This entry seeks, among 13 crystals that contain oxygen, one with a minimum direct gap of 4.43 eV, within 0.10 eV. The minimum direct gap is calculated for one candidate at a time with GLLB-SC in GPAW. The crystal structures had been relaxed with r2SCAN before these calculations. Each candidate's mean atomic mass, known beforehand, is given in the following table.

```
candidate           mean atomic mass (u)
Zr3HfO8 (Cmmm)                     48.35
TiO2 (Pbca)                        26.62
Sr2GaSbO6 (Fm-3m)                  46.27
ZrSn2PbO6 (Fm-3m)                  63.18
ZrSi2GeO8 (P3)                     29.00
SnSiO4 (P2_1)                      35.13
Zn2CdO3 (Cmc2_1)                   48.53
AgReO4 (I4_1/a)                    59.68
HfTiPb2O6 (P4/mmm)                 73.68
Ba3MgNb2O9 (P-3m1)                 51.07
TaAgO3 (Fd-3m)                     67.36
Sr2ZrTiO6 (Pmm2)                   41.03
KAs4ClO6 (P6/mmm)                  39.19
```

Within crystals that contain oxygen, earlier results link a higher mean atomic mass to a smaller minimum direct gap in most cases, which guides the choice of candidates.

The search opens with Zn2CdO3, whose minimum direct gap comes out as 1.61 eV.

The value is below the target. A candidate with a lower mean atomic mass, TiO2 at 26.62 u, gives 4.37 eV.

With this result, the crystal sought has been found, and the search stops after two runs.